### Adjusting pressure to reach a target mean nearest-neighbour distance for SiSn3O8 (Cmmm)

LDA calculations in SIESTA are used to find the pressure at which SiSn3O8 (Cmmm) has a mean nearest-neighbour distance of 1.8874 Å, to within 0.0030 Å. Runs are limited to 0, 5, 10, 15 and 20 GPa.

Run 1 at 0 GPa yields 1.9036 Å. Current value: too high. It is known that pressure usually brings the atoms closer together. This points to 10 GPa as the next setting, and it gives 1.8763 Å.

From a linear estimate, the target lies at about 5.9 GPa. Running the nearest setting, 5 GPa: 1.8892 Å. That is near enough to 1.8874 Å, so the search ends after three runs.